Target: an electron affinity of 4.521 eV, within 0.090 eV, among 13 single layers. Candidates are calculated sequentially with LDA in CP2K 2026.2. Before these calculations, all structures had been relaxed with PBE+D3(BJ). The candidates and their band gap, as found in earlier calculations, are as follows.

| candidate | band gap (eV) |
|---|---|
| GaSe | 1.869 |
| MnBi2Te4 | 0.671 |
| Bi4Sb2Te9 | 0.794 |
| AgSO3F | 2.134 |
| As2S3 | 2.037 |
| SiSn3S8 | 1.058 |
| BiSbTe2S | 0.799 |
| SnO | 2.942 |
| CuTe2Cl | 0.772 |
| ZnCd3Se4 | 1.947 |
| PbI2 | 2.434 |
| Bi2Sb2Te3S3 | 0.638 |
| ZrSn2S6 | 0.759 |

The choice of candidate is guided by earlier results for single layers: in these, the band gap and electron affinity mostly move in opposite directions, so a larger band gap points to a smaller electron affinity.

For the first candidate, PbI2, the result is 4.140 eV. Too low. The next choice is As2S3, whose band gap of 2.037 eV is smaller, and it yields 3.469 eV. This goes against expectation: As2S3 brings the value further from the target, so factors other than the band gap play a part. The search proceeds. Since the value is too low, BiSbTe2S is tried next because of its smaller band gap of 0.799 eV. Its result is 4.538 eV. As this falls within the tolerance, the search ends with this crystal after three runs.